The question is which strain along [0001] under uniaxial stress gives SiPbS3 (R3c) a volume per atom of 26.895 Å³, within 0.030 Å³. It was answered by calculations with WC in GPAW 26.7.0. Calculations are available only at the following settings: -2, -1, 0, +1 and +2 %.

Starting from 0 %, the first result is 26.616 Å³. The value so far is too low. Since stretching a crystal usually gives it more volume, the next setting to try is +2 %, which gives 26.910 Å³. That is close enough to the target of 26.895 Å³, and the search ends. To hit 26.895 Å³ exactly, interpolation between the runs suggests a setting of about +1.90 %.